# Search among crystals of space group Cm for a given volume per atom

Which of 13 crystals of space group Cm has a volume per atom of 26.682 Å³, within 0.800 Å³? We calculate the volume per atom for one candidate at a time with revTPSS in VASP 6.6.1. For all candidates, the mean atomic mass is known in advance:

| candidate | mean atomic mass (u) |
|---|---|
| Y2AlGa3N6 | 41.50 |
| SiGe | 50.36 |
| Sc2HfGeO7 | 41.18 |
| CoNiRu | 72.90 |
| Mg2TeS | 52.07 |
| Al2Ga2InSb5 | 91.70 |
| Ta2NbN3 | 82.80 |
| Y2Sc3AlN6 | 35.31 |
| Ga3InSbP3 | 67.33 |
| Al5InN6 | 27.81 |
| Al2In3BN6 | 41.11 |
| Pb6Te2Se3S | 147.28 |
| Ge4SnTe4Se | 99.86 |

In earlier results for crystals of space group Cm, the mean atomic mass and the volume per atom mostly rise together. A higher mean atomic mass points to a larger volume per atom. This guides the search. First we calculate Ga3InSbP3. The volume per atom is 23.573 Å³. This falls short. The next candidate, Ta2NbN3, has a higher mean atomic mass of 82.80 u. Its result is 10.871 Å³. The result for Ta2NbN3 does not follow the rule of thumb. So mean atomic mass does not explain everything. The search continues. Since the result lies below the target, we turn to a crystal with a higher mean atomic mass. This is Ge4SnTe4Se, at 99.86 u, and it gives 26.887 Å³. This crystal is the match. The search took three runs.